Strain along [001] under uniaxial stress as a handle on the mean nearest-neighbour distance of AlP (zinc blende)

Using MACE-MPA-0+D3(BJ) in MACE 0.3.16, we vary the strain along [001] under uniaxial stress for AlP (zinc blende) until its mean nearest-neighbour distance comes to 2.355 Å, within 0.001 Å. We can run the calculations at -1.5, 0, +1.5 and +3 %, and at no other settings.

The first run, at +3 %, gives 2.362 Å.

Because stretching a crystal usually moves its atoms apart, a value that is too high calls for 0 % next. This run gives 2.356 Å. That is close enough to the target of 2.355 Å, and the search stops.